Calculations with rigid-ion Morse, carried out in LAMMPS, were used to determine the strain along [110] under uniaxial stress at which the volume per atom of CaTiO3 (I4/mcm) equals 11.23 Å³ within 0.01 Å³. Calculations are available only at the following settings: -3, -2, -1 and 0 %.

The search begins at 0 %, where the result is 11.28 Å³. As stretching a crystal usually gives it more volume, and the value obtained so far was too high, the search continued with −1 %. The result was 11.23 Å³. The search is complete. The setting −1 % gives 11.23 Å³, within the tolerance.